The task is to identify which of 12 films with (100) faces has an ionisation energy of 5.864 eV within 0.100 eV. Candidates are calculated one after another with r2SCAN, using GPAW. Earlier calculations provide the band gap of every candidate, as summarised in the table below.

```
candidate,crystal structure,film,band gap (eV)
Cd2TeSe(100),Pmn2_1,4.5 Å,2.3
ZrSeO(100),P4/nmm,9.1 Å,1.4
RbO(100),Immm,8.3 Å,1.4
CdBiS2Br(100),C2/m,19.9 Å,1.1
Ga2InSbAs2(100),Imm2,6.3 Å,0.5
NaAlGe(100),P4/nmm,12.4 Å,0.2
Al5AsP4(100),Imm2,5.8 Å,0.7
Zn3Se2S(100),Cmc2_1,17.6 Å,2.5
Al2InP3(100),Imm2,7.9 Å,1.8
Cd3TeSeS(100),Imm2,4.4 Å,2.0
BaSrF4(100),P4/nmm,6.3 Å,6.0
ZrHfS4(100),I-4m2,5.1 Å,1.6
```

Earlier results for films with (100) faces show that those with a larger band gap mostly have a higher ionisation energy. This was used to guide the choice of candidates.

The search is started with Ga2InSbAs2(100), which gives 5.005 eV. This result is too low, so a crystal with a larger band gap is taken next: ZrSeO(100), with a band gap of 1.4 eV. It gives 5.495 eV. From a linear estimate, a band gap of about 2.1 eV is expected to give the target. The calculation is therefore performed for Cd3TeSeS(100) (2.0 eV), the closest remaining candidate, giving 5.596 eV. With the result below the target, Cd2TeSe(100) is selected next for its larger band gap of 2.3 eV. This yields 5.811 eV. This is within the tolerance of the target, 5.864 eV, and this crystal is therefore identified as the one sought. The search ended after four runs.